At which pressure does the density of ZrHfPb2O6 (R3m) come to 9.111 g/cm³, within 0.020 g/cm³? This question is answered here with PBE calculations in VASP 6.6.1. Only the settings 0, 1.5, 3 and 6 GPa were available for the runs.

The first run, at 0 GPa, gives 8.735 g/cm³.

Physics gives a clear hint here: pressure raises the density. With the value too low, the next setting to try was 3 GPa, and it produced 8.938 g/cm³.

A linear estimate from the last two runs puts the target near 5.6 GPa, so I chose the nearest available setting, 6 GPa, where the result is 9.122 g/cm³.

This meets the target of 9.111 g/cm³ within the tolerance, which brought the search to an end.